**Finding the strain along [100] under uniaxial stress at which YInN2 (C2/m) reaches a set density**

The aim is the strain along [100] under uniaxial stress at which the density of YInN2 (C2/m) comes to 7.21 g/cm³, within 0.01 g/cm³. The runs use PBEsol in VASP. Calculations are available only at -2, -1, 0, +1 and +2 %.

The search starts at 0 %, which gives 7.13 g/cm³. So far the result is too low. Because stretching a crystal usually lowers its density, the search moves to −1 %. The result there is 7.16 g/cm³.

Drawing a straight line through the last two points puts the target near −2.7 %. At −2 %, the nearest available setting, the value is 7.20 g/cm³. The value falls within the tolerance, and no further runs are needed.